### Tuning the mean nearest-neighbour distance of MgZnO2 (P-4m2) by biaxial strain in the (100) plane

The question is which biaxial strain in the (100) plane brings the mean nearest-neighbour distance of MgZnO2 (P-4m2) to 1.9613 Å, within 0.0010 Å. Each run uses rigid-ion Morse in LAMMPS. Runs can be made at -1.6, -0.8, 0, +0.8 and +1.6 % and at no other settings.

A first calculation at +1.6 % yields 1.9805 Å.
The current value is too high. As stretching a crystal usually moves its atoms apart, the search steps to +0.8 % and obtains 1.9753 Å.
The last two runs, joined by a straight line, point to about -1.35 %. -1.6 % is the closest available and gives 1.9607 Å.
The result lies within tolerance, and the search is complete after three runs.